Here the task is to find the biaxial strain in the (0001) plane that brings the volume per atom of CdHgTeS (P3m1) to 28.44 Å³, with a tolerance of 0.07 Å³. The runs are done with Stillinger-Weber in LAMMPS. Keep in mind that the only settings I am able to compute are -2, -1, 0, +1 and +2 %.

Starting at 0 %, I find 29.11 Å³. I have a value that is too high. Because stretching a crystal usually gives it more volume, the next setting to try is −2 %, and it yields 28.42 Å³. The result lies within the tolerance of the target, so I am done after two runs.